The aim is to find the biaxial strain in the (110) plane that brings the mean nearest-neighbour distance of SiSnC2 (P-4m2) to 1.9932 Å, within a tolerance of 0.0020 Å. The calculations are carried out with PBEsol in GPAW 26.7.0. Only the settings -3, -1.5, 0, +1.5 and +3 % were available for the calculations.

At -3 %, the result was 1.9601 Å.
The present result is too low, and because stretching a crystal usually moves its atoms apart, the appropriate side of the range is clear. The next run, at 0 %, returned 1.9828 Å.
A straight line through the last two runs reaches the target at about +1.4 %. The nearest available setting, +1.5 %, gave 1.9941 Å.
The result agrees with the target of 1.9932 Å within the tolerance, so no further runs are needed. The search took three runs.